Calculations with r2SCAN in the unnamed plane-wave code were performed for one candidate at a time, in order to identify among 12 crystals of space group P3m1 one whose bulk modulus is 188.0 GPa, within 8.0 GPa.

Earlier calculations have provided the mean nearest-neighbour distance for each candidate. These values are given below.

```
candidate	mean nearest-neighbour distance (Å)
AlInAsP	2.479
AlGaBN3	1.733
HfMoN	2.163
TiAl2Rh	2.629
ZrCdN2	2.192
WMoB	2.163
Al2CuAg	2.640
GeSnPb4	2.848
TiSiC2	1.934
AlGa2In3As6	2.524
MgZrN2	2.085
Mg3Te2Se	2.684
```

For crystals of space group P3m1, earlier results indicate that the bulk modulus is mostly lower where the mean nearest-neighbour distance is larger. This was taken into account when the candidates were chosen.

1. The first candidate is Mg3Te2Se, whose bulk modulus was calculated as 40.4 GPa.
2. This result is too low, so a candidate with a smaller mean nearest-neighbour distance was taken next: MgZrN2, with a mean nearest-neighbour distance of 2.085 Å. It gave 176.5 GPa.
3. The two most recent results, joined by a straight line, point to a mean nearest-neighbour distance of roughly 2.034 Å. TiSiC2, with 1.934 Å, is the nearest remaining candidate, and its calculation gave 192.3 GPa.

This crystal is thus the one that was looked for, and no further candidates were calculated.